## A screen of films that contain tungsten by surface energy

Which of 10 films that contain tungsten has a surface energy of 2.3 J/m², within 0.1 J/m²? The surface energy is calculated for one candidate at a time, with PBE in Quantum ESPRESSO.

Below, the mean nearest-neighbour distance of each candidate is given as found in earlier calculations.

```
candidate        crystal structure   film  mean nearest-neighbour distance (Å)
TaWN2(11-20)                 P-6m2  8.7 Å                               2.1273
WP2(100)                      C2/m  7.4 Å                               2.4351
CoWP(010)                     Pnma  7.5 Å                               2.2923
WSBr(001)                    F-43m  5.0 Å                               2.4903
TaWMo(11-20)                  P3m1  9.1 Å                               2.6869
Li2WGeO6(11-20)                R-3  7.6 Å                               1.8523
WSiGe(100)                    I4mm  4.9 Å                               2.5239
TaW(110)                 CsCl type  6.9 Å                               2.7761
TiVWN3(010)                   Amm2  7.1 Å                               2.0477
WO2(100)                    rutile  5.0 Å                               1.9551
```

Earlier results for films that contain tungsten show that those with a larger mean nearest-neighbour distance mostly have a higher surface energy. This guides the choice of candidates.

For TaWMo(11-20), the first candidate, the calculated surface energy is 2.9 J/m².

To bring the value down, the search moves to a smaller mean nearest-neighbour distance. With 2.4351 Å, WP2(100) is chosen, and it gives 1.5 J/m².

Next comes WSiGe(100), whose mean nearest-neighbour distance of 2.5239 Å is closest to the linear estimate of 2.5790 Å. Its result is 2.1 J/m².

No match was found. The expected mean nearest-neighbour distance lies between 2.5239 Å and 2.6869 Å, based on the results collected and on the rule that steered the search. None of the candidates not yet tried falls inside this interval. The one that came closest was WSiGe(100), with 2.1 J/m².